The study searches 12 crystals of three elements for one with an elastic constant C33 of 196.4 GPa, within 20.0 GPa. We compute the elastic constant C33 for one candidate after another, using PET-OMAD-S+D3(BJ) in UPET 0.3.1.

From earlier calculations, the mean nearest-neighbour distance of each candidate is known:

| candidate | structure | mean nearest-neighbour distance (Å) |
|---|---|---|
| AlIn4As5 | R3m | 2.5530 |
| Ga3In2P5 | R3m | 2.3807 |
| In2SbP | P3m1 | 2.5935 |
| W4Te3Se5 | P3m1 | 2.5633 |
| Ga5In2P7 | R3m | 2.3560 |
| Si4GeC5 | R3m | 1.8846 |
| YAgSe2 | P3m1 | 2.6053 |
| Ge3Sn3N8 | P-6 | 1.8922 |
| Si5PbC6 | P3m1 | 1.8965 |
| SrNiO3 | P6_3mc | 2.0127 |
| In5BiSb4 | R3m | 2.7957 |
| GaInP2 | P-4m2 | 2.3937 |

Among crystals of three elements, a larger mean nearest-neighbour distance mostly goes with a lower elastic constant C33, according to earlier results. The search uses this to pick the next candidate. Our first calculation, on Ge3Sn3N8, returns 277.9 GPa. The result exceeds the target. We therefore pick SrNiO3, whose mean nearest-neighbour distance is larger at 2.0127 Å, and obtain 207.3 GPa. That matches the target of 196.4 GPa, and the search stops after two runs.